This section searches 9 films with (110) faces for a net spin moment per atom of 1.7 μB, with a tolerance of 0.1 μB. Each candidate is calculated in turn with LDA using VASP. Before these calculations, all structures were relaxed with PBE.

Earlier calculations provide the density of states near the Fermi level for all candidates. These values are collected below.

| candidate | crystal structure | film | DOS within 0.2 eV of the Fermi level (states/eV per atom) |
|---|---|---|---|
| Co3Ir2Si5(110) | – | 10 Å, Ir at the surface | 0.64 |
| TiFe2Mo(110) | P4/mmm | 8.3 Å | 1.19 |
| Al2CoNi(110) | – | 10 Å, Al at the surface | 0.61 |
| CoNiSi2(110) | Pmm2 | 6.6 Å | 0.63 |
| Fe3Si(110) | Fm-3m | 9.9 Å | 1.01 |
| Fe(110) | bcc | 22.0 Å | 1.11 |
| Co3Ni2Si5(110) | – | 10 Å, Ni at the surface | 0.78 |
| MnFeCoPt(110) | P4mm | 8.2 Å | 0.83 |
| TiCrN2(110) | P4/mmm | 8.4 Å | 0.63 |

Among films with (110) faces, a higher density of states near the Fermi level mostly goes with a larger net spin moment per atom, according to earlier results. The search makes use of this.

The calculation for CoNiSi2(110), taken first, yields 0.0 μB. This result is too low, so the next candidate has a higher density of states near the Fermi level: Fe3Si(110), with 1.01 states/eV per atom. It gives 1.3 μB. A linear estimate from the last two results puts the target near a density of states near the Fermi level of 1.13 states/eV per atom. The nearest remaining candidate is Fe(110) (1.11 states/eV per atom), which yields 2.2 μB. Taken together with the rule that guided the search, the results so far place the density of states near the Fermi level of the wanted crystal between 1.01 states/eV per atom and 1.11 states/eV per atom. None of the untried candidates has a density of states near the Fermi level in that interval, so the search ends here after three runs. The closest result was that of Fe3Si(110), at 1.3 μB.